Among 12 crystals of space group P3m1 that contain nitrogen, one is to be found whose longitudinal speed of sound equals 8.75 km/s within a tolerance of 0.20 km/s. The candidates are calculated one after another, with PET-OMat-S in UPET 0.3.1.

The search is guided by the mean atomic mass, which is known for each candidate and given in the table below.

| candidate | mean atomic mass (u) |
|---|---|
| NbMoCN | 53.72 |
| TiMoN2 | 42.96 |
| NbMo2CN2 | 54.14 |
| Nb4V2C3N3 | 45.96 |
| AlIn2Sb2N | 85.69 |
| WPN | 76.27 |
| GaIn2N3 | 56.90 |
| AlIn5As3N3 | 72.32 |
| TiCrMoN3 | 39.64 |
| HfV2WN4 | 65.03 |
| In6PN5 | 65.83 |
| Hf2TiCN2 | 74.15 |

For crystals of space group P3m1 that contain nitrogen, earlier results indicate that the longitudinal speed of sound is mostly lower where the mean atomic mass is higher. This trend is used in choosing the next candidate.

Hf2TiCN2 is calculated first. The result is 6.46 km/s. Since the result falls short of the target, the next candidate should have a lower mean atomic mass. NbMoCN is chosen (53.72 u), and 8.03 km/s is obtained. A straight-line estimate gives a mean atomic mass of approximately 44.35 u for the target. Of the candidates left, TiMoN2 lies nearest, at 42.96 u, and a value of 8.71 km/s is found. Since the target of 8.75 km/s is met within the tolerance, this crystal is taken as the answer.